## Tuning the mean nearest-neighbour distance of SnO2 (Pbcn) by biaxial strain in the (010) plane

The question here is at which biaxial strain in the (010) plane the mean nearest-neighbour distance of SnO2 (Pbcn) comes within 0.001 Å of 2.054 Å. I answered it with LDA calculations in SIESTA 5.4.2. The answer has to come from runs at -2, -1, 0, +1 and +2 %, as I cannot run at any other setting.

My first run was at 0 %, and the result is 2.039 Å. So far the value is too low. Since stretching a crystal usually moves its atoms apart, I moved to +2 %, which gives 2.054 Å. This is within the tolerance, so I ended the search here.